**Which of the crystals of space group R3m has the wanted maximum zone-centre phonon frequency without LO shift**

Which of 14 crystals of space group R3m has a maximum zone-centre phonon frequency without LO shift of 449 cm⁻¹, within 30 cm⁻¹? The maximum zone-centre phonon frequency without LO shift is calculated with PBE in CP2K, one candidate at a time. For each candidate, the volume per atom comes from earlier calculations. They are listed below.

```
candidate   volume per atom (Å³)
YGaN2                     15.266
AlBN2                      8.318
SrHfO3                    14.023
GaInP2                    23.850
Hf2GeSn                   22.988
Si4SnC5                   11.635
La2PdPtBi2                28.494
LiGaS2                    18.404
InAlSb2                   33.511
Ga2CO                     12.922
MgSiN2                    11.193
GaAlAs2                   23.852
BaTiS3                    23.002
SiSn2Pb                   34.315
```

Earlier results for crystals of space group R3m show a pattern. Those with a larger volume per atom mostly have a lower maximum zone-centre phonon frequency without LO shift. That helps steer the search.

First up is SrHfO3, with a result of 551 cm⁻¹. This is above the target. A candidate with a larger volume per atom should help, and LiGaS2 has one, at 18.404 Å³. Its result is 430 cm⁻¹. That result is close enough to the target of 449 cm⁻¹. The search ends with this crystal.